For TaNb2N3 (C2/m), the lattice parameter c should be 5.412 Å, within 0.002 Å. Which pressure gives this? revPBE calculations in SIESTA are used to find out. We can run the calculation at 0, 2.5, 5 and 7.5 GPa only.

At 0 GPa, the first run gives 5.446 Å. The current value is too high. Physics tells us that pressure usually shortens the lattice parameters. This points to 2.5 GPa, which gives 5.429 Å. A straight line through the last two runs reaches the target at about 5.0 GPa. The nearest available setting is 5 GPa. It gives 5.413 Å. The result is close enough to 5.412 Å. The search ends after three runs.